## Finding a crystal with a set minimum direct gap among films that contain nitrogen

Among 10 films that contain nitrogen, the aim was a minimum direct gap of 3.849 eV to within 0.090 eV. Each candidate was calculated in turn with LDA in VASP 6.6.1. The mean nearest-neighbour distance of each candidate was known from earlier calculations:

```
candidate             crystal structure                     film  mean nearest-neighbour distance (Å)
Si15Sb2N18(0001)                      –   7 Å, Sb at the surface                               1.7856
Al2Ga2In2As5N(11-20)                  –    8 Å, N at the surface                               2.2783
ZnSiN2(11-20)                       R3m                    6.1 Å                               1.7380
GaInAsN(11-20)                      R3m                    7.1 Å                               2.1323
AlN(10-10)                     wurtzite                   10.7 Å                               1.8296
Si2GeN4(010)                     P2_1/m                    4.4 Å                               1.6902
Si6SbN5O3(110)                        –  14 Å, Sb at the surface                               1.7164
Si2N2O(110)                      Cmc2_1                   14.0 Å                               1.6523
Sc2InN3(11-20)                     P3m1                    6.9 Å                               2.0271
InN(10-10)                     wurtzite                   12.2 Å                               2.0909
```

Among films that contain nitrogen, earlier results had shown that the minimum direct gap was mostly smaller where the mean nearest-neighbour distance was larger. We used this to pick candidates.

1. First, GaInAsN(11-20) was calculated and gave 0.486 eV.
2. The result was below the target, so Si2GeN4(010) came next, at a smaller mean nearest-neighbour distance of 1.6902 Å. It gave 0.751 eV.
3. The value fell short of the target, so we moved to a smaller mean nearest-neighbour distance and took Si2N2O(110) (1.6523 Å), which gave 3.884 eV.

With this result the crystal was identified, and the search was complete.